# Screening crystals that contain oxygen for a target Young's modulus

Which of 10 crystals that contain oxygen has a Young's modulus of 225.3 GPa, within 7.0 GPa? This was determined by calculating the Young's modulus of one candidate at a time in VASP with PBEsol. For each candidate, formation energy is already known from earlier calculations and is listed here:

\begin{tabular}{lrr}
\hline
candidate & structure & formation energy (eV/atom) \\
\hline
Ti2SiGeN4O2 & P1 & -1.5227 \\
Sr2HfTiO6 & Fm-3m & -3.3753 \\
Si2N2O & Cmc2\_1 & -1.7712 \\
Si3CO8 & C2 & -2.3726 \\
RbBrO3 & R3m & -0.7716 \\
MgZnW2O8 & P2 & -2.2581 \\
Al4GeO8 & C2/m & -2.8151 \\
ZrTiPb2O6 & P4/mmm & -2.4457 \\
NbAsO5 & P4/nmm & -1.9944 \\
BaSrHfTiO6 & F-43m & -3.3588 \\
\hline
\end{tabular}

Earlier results for crystals that contain oxygen indicate that those with a higher formation energy mostly have a lower Young's modulus, and the choice was guided by this.

A first calculation for Al4GeO8 yields 252.6 GPa. The value is too high. A candidate with a higher formation energy, ZrTiPb2O6 at -2.4457 eV/atom, was calculated next and yields 230.1 GPa. This crystal meets the tolerance and is the one that was looked for.